### On the strain along [001] under uniaxial stress required for a prescribed density of LaYAl2O6 (P4/mmm)

The aim is to identify the strain along [001] under uniaxial stress for which LaYAl2O6 (P4/mmm) exhibits a density of 6.077 g/cm³ within 0.005 g/cm³. The calculations employ PBEsol as implemented in SIESTA. The available runs are restricted to settings of -1.6, -0.8, 0, +0.8 and +1.6 %.

An initial calculation at +1.6 % yields 5.979 g/cm³. The current value is too low. As stretching a crystal usually lowers its density, the appropriate next setting is +0.8 %, for which the calculation returned 6.004 g/cm³. From a linear estimate through the last two points, the target is expected near −1.54 %. We therefore run at −1.6 %, the closest available setting, and obtain 6.080 g/cm³. This falls within the tolerance, and the search is accordingly concluded.